The search covers 12 bismuth-doped crystals and seeks a substitution energy of 2.1 eV, within 0.2 eV. Each step is one r2SCAN calculation in the unnamed code. The change in volume per atom of each candidate is known from earlier calculations and listed below.

```
candidate   crystal structure                      defect  change in volume (%)
PtN2                     Pa-3  Bi-doped, cell of 24 atoms                   5.8
InCuSe2                 I-42d  Bi-doped, cell of 32 atoms                   1.6
Cu2GeSe3                 Imm2  Bi-doped, cell of 30 atoms                   2.2
TaWN2                    Pmm2  Bi-doped, cell of 24 atoms                   4.1
NbSiAs                 P4/nmm  Bi-doped, cell of 24 atoms                   2.7
PbO2                     Pbcn  Bi-doped, cell of 24 atoms                   1.3
GeSn2Te4                  P-1  Bi-doped, cell of 35 atoms                   0.8
MgTe                NiAs type  Bi-doped, cell of 48 atoms                   0.4
MgPbTeSe                  R3m  Bi-doped, cell of 28 atoms                   0.1
W2B                    I4/mcm  Bi-doped, cell of 24 atoms                   2.5
Cu2HgSiTe4              I-42m  Bi-doped, cell of 32 atoms                   0.5
Al                        hcp  Bi-doped, cell of 48 atoms                   2.8
```

In earlier results for bismuth-doped crystals, changes in volume per atom and substitution energies mostly rise together. A larger change in volume per atom thus suggests a higher substitution energy.

Starting with Bi-doped NbSiAs, the calculation gives 1.8 eV. The result is below the target. A larger change in volume per atom is needed, so Bi-doped Al (2.8 %) comes next and gives 2.0 eV. The search is over: this is the crystal sought. Total: two runs.